Among 10 magnesium-doped crystals that contain phosphorus, we search for one whose change in volume per atom equals -0.83 % to within 0.10 %. Each candidate is calculated in turn with SevenNet-0 in SevenNet.

For each candidate, the table below lists the distance to the site's neighbours obtained in earlier calculations.

```
candidate	crystal structure	defect	mean distance to neighbours (Å)
Ga2InSbP2	P3m1	Mg-doped, cell of 24 atoms	2.6674
ZnSnP2	I-42d	Mg-doped, cell of 40 atoms	2.5515
AlGa2In2P5	R3m	Mg-doped, cell of 30 atoms	2.4919
Al2GaInAsP3	Cm	Mg-doped, cell of 48 atoms	2.5194
K2NaInP2	C2/c	Mg-doped, cell of 24 atoms	2.6762
Ga4In2Sb5P	Pm	Mg-doped, cell of 24 atoms	2.7779
Al2In2PN3	Pmm2	Mg-doped, cell of 32 atoms	2.1094
AlP	wurtzite	Mg-doped, cell of 36 atoms	2.5004
Li2PNO6	R32	Mg-doped, cell of 40 atoms	2.1298
GaAlP2	P-4m2	Mg-doped, cell of 32 atoms	2.5026
```

Earlier results give a useful pointer here: among magnesium-doped crystals that contain phosphorus, those with a larger distance to the site's neighbours tend, in most cases, to have a smaller change in volume per atom. The search starts with Mg-doped AlP, whose change in volume per atom is found to be 1.22 %. Since the value is too high, we move to a crystal with a larger distance to the site's neighbours, namely Mg-doped Ga4In2Sb5P at 2.7779 Å. Its result is -0.81 %. Since this result falls within the tolerance, this is the crystal that was sought, found after two runs.